Searching crystals that contain caesium for a target volume per atom

We look for a crystal with a volume per atom of 28.24 Å³, allowing 0.30 Å³, among 8 crystals that contain caesium. One candidate at a time is calculated with PBEsol in VASP.

For all candidates the mean atomic mass is known beforehand. The table below gives it.

```
candidate     structure  mean atomic mass (u)
CsH            P6_3/mmc                  67.0
CsPbP            P4/nmm                 123.7
Cs2LiSbCl6        Fm-3m                  60.7
CsGa              Fd-3m                 101.3
CsAuBr3          I4/mmm                 113.9
Cs2NaScCl6        Fm-3m                  54.6
CsCl        zinc blende                  84.2
CsAsH4           P4/mmm                  35.3
```

Within crystals that contain caesium, the volume per atom has mostly been larger where the mean atomic mass is higher, according to earlier results. This rule, limited to crystals that contain caesium, steers the choice of candidates. For CsH, the first candidate, the calculated volume per atom is 36.65 Å³. Since the result lies above the target, we turn to a crystal with a lower mean atomic mass. This is CsAsH4, at 35.3 u, and it gives 13.54 Å³. The last two points, on a straight line, reach the target at a mean atomic mass near 55.5 u. The nearest candidate still untried is Cs2NaScCl6 (54.6 u), which gives 28.30 Å³. Cs2NaScCl6 meets the target with 28.30 Å³, after three runs.